The task is to find a strain along [010] under uniaxial stress for In7Au4Sb (Amm2). At that strain along [010] under uniaxial stress, the uniaxial stress should be 1.0 GPa, within 0.2 GPa. Calculations with PBEsol in VASP 6.6.1 answer this. The settings at which a calculation may be performed are restricted to -3, -1.5, +1.5 and +3 %.

Start at -3 %. The result is -1.9 GPa.

So far the result was too low. It is known that more stretching needs more tensile stress. That pointed to -1.5 % as the next setting. The run gave -1.0 GPa.

A linear estimate from the last two runs points to about +1.8 %. The run at +1.5 % is the nearest possible. Its value is 1.0 GPa.

The value is close enough to the target. No further runs are needed.